To find which of 16 crystals of space group R3 has a band gap of 4.486 eV within 0.200 eV, calculations with r2SCAN in VASP were carried out candidate by candidate. The structures used had been relaxed beforehand with PBEsol. Known values of mean atomic mass for the candidates are given in the table.

| candidate | mean atomic mass (u) |
|---|---|
| Pt3RuSi3Ge | 105 |
| LiSn2BiO6 | 55 |
| Mg2SiGeO6 | 25 |
| ScGa3O6 | 35 |
| HfZn2GeO6 | 48 |
| Ta3MoO6 | 73 |
| MgZnSiGeO6 | 29 |
| MnFeBi2O6 | 62 |
| ScAlBi2O6 | 59 |
| GaFeBi2O6 | 64 |
| LuAlGa2O6 | 44 |
| HfZn2SnO6 | 52 |
| TaNbAg2O6 | 59 |
| VCd2BO6 | 38 |
| FeRuBi2O6 | 67 |
| Ti2GaCuSe6 | 70 |

Earlier results for crystals of space group R3 show that those with a higher mean atomic mass mostly have a smaller band gap. This relation was used to guide the choice of candidates. A value of 3.339 eV was obtained for the first candidate, HfZn2SnO6. Too low a result led to the choice of a crystal with a lower mean atomic mass, namely VCd2BO6 (38 u), which yielded 2.515 eV. Against the rule of thumb, VCd2BO6 led away from the target. The mean atomic mass is thus not the sole factor, and further candidates were considered. A crystal with a lower mean atomic mass was needed after this low value, and Mg2SiGeO6, at 25 u, was calculated, giving 5.390 eV. A straight line through the last two results places the target at a mean atomic mass of about 29 u. Of the remaining candidates, MgZnSiGeO6 comes nearest (29 u), and it gave 4.337 eV. The result matches the target of 4.486 eV, and the search among the crystals was ended.